**Looking through crystals that contain gallium for a target minimum optical phonon frequency**

The goal here is to find, among 15 crystals that contain gallium, a crystal with a minimum optical phonon frequency of 49 cm⁻¹, within 6 cm⁻¹. Each candidate is calculated separately with PET-OMat-S in UPET 0.3.1. We start from the mean nearest-neighbour distance of each candidate, which earlier calculations have already provided:

```
candidate           mean nearest-neighbour distance (Å)
AlGa2N3 (Imm2)                                   1.9231
GaIn2As2N (Cm)                                   2.2345
GaAlSb2 (P3m1)                                   2.6922
Ga2In4As5N (C2)                                  2.4055
MnGa2SnO6 (P-6m2)                                2.0370
LiGaS2 (I-42d)                                   2.3401
Al2GaPd2Pt (Cmmm)                                2.6555
Ga5Mo2 (P4/mbm)                                  2.6870
ScAlGa2N4 (Pm)                                   1.9446
GaIn2P3 (I-4m2)                                  2.4925
GaAlN2 (P4/mmm)                                  2.0874
Ga3Rh (Cu3Au type)                               2.7942
NaGa2CuTe4 (I-42m)                               2.6796
Y4GaN5 (R3m)                                     2.1863
AlGaCo2 (P4/mmm)                                 2.4807
```

Earlier results for crystals that contain gallium show that those with a larger mean nearest-neighbour distance mostly have a lower minimum optical phonon frequency. We use this to guide the choice of the next candidate.

We begin with GaIn2As2N. Its minimum optical phonon frequency comes out as 60 cm⁻¹. Too high. The next choice is Ga2In4As5N, with a larger mean nearest-neighbour distance of 2.4055 Å, and it yields 44 cm⁻¹. The search ends here, as this crystal matches what we were looking for.